### Searching crystals of three elements for a given density

Task: among 9 crystals of three elements, identify one whose density is 8.675 g/cm³ to within 0.200 g/cm³. The density is obtained with PET-OMat-S calculations in UPET, one crystal at a time.

Each candidate's mean atomic mass is already available and is listed here.

```
candidate         structure  mean atomic mass (u)
TiSnO4                 Pnc2                 38.43
Sc2H2C                I-4m2                 20.79
NbCrO4                 Cmmm                 34.82
MgCu2S2              I4/mmm                 43.10
FeCo2Ni              P4/mmm                 58.10
Zn4SnSe5             I4/mmm                 77.51
SrSnO3     cubic perovskite                 50.87
ZrHf2C3                C2/m                 80.71
Na2IrO3                C2/m                 47.70
```

For crystals of three elements, earlier results show the density is mostly higher where the mean atomic mass is higher. That points the way. First, Na2IrO3: 6.772 g/cm³. Too low, so FeCo2Ni is tried next, with its higher mean atomic mass of 58.10 u. Result: 8.762 g/cm³. That is close enough to the target, so this crystal is the answer.